Calculations with PBEsol in VASP 6.6.1 were used to find the biaxial strain in the (001) plane at which ZrTi4N5 (I4/m) attains a density of 5.745 g/cm³, within 0.010 g/cm³. Results can be obtained at -1, 0, +1 and +2 %, and at no other settings.

At 0 %, the first calculation yielded 5.935 g/cm³. The result up to this point was too high. This, together with the fact that stretching a crystal usually lowers its density, led to +1 % being calculated next, and 5.841 g/cm³ was obtained.

By a linear estimate, the target is reached at about +2.0 %. The run at the nearest setting, +2 %, yielded 5.751 g/cm³. The target of 5.745 g/cm³ was thus met within the tolerance, and no further runs were made.